## Effect of biaxial strain in the (0001) plane on the density of ScInO3 (P6_3/mmc), with a target value in view

I search for the biaxial strain in the (0001) plane that brings the density of ScInO3 (P6_3/mmc) to 5.41 g/cm³ ± 0.01 g/cm³, calculating with PBEsol in SIESTA 5.4.2. Available settings: -0.75, 0, +0.75 and +1.5 %. Calculations at other settings are not possible.

I start at 0 % and obtain 5.36 g/cm³.

So far the result is too low. Because stretching a crystal usually lowers its density, the next run used -0.75 %. It gives 5.41 g/cm³.

This result lies within the tolerance of the target, and I stop after two runs.